Goal: find the pressure at which the lattice parameter a of Pt3Sn (Cu3Au type) reaches 3.952 Å, within 0.003 Å. Calculations with SCAN in VASP are used to answer this. Of all possible settings, only 0, 3, 6, 9 and 12 GPa can be used in a run.

At 0 GPa, the first calculation returns 3.982 Å.

Result too high at this point. It is known that pressure usually shortens the lattice parameters. Following that, 6 GPa was tried and gave 3.951 Å. That is within tolerance, so the search stops here.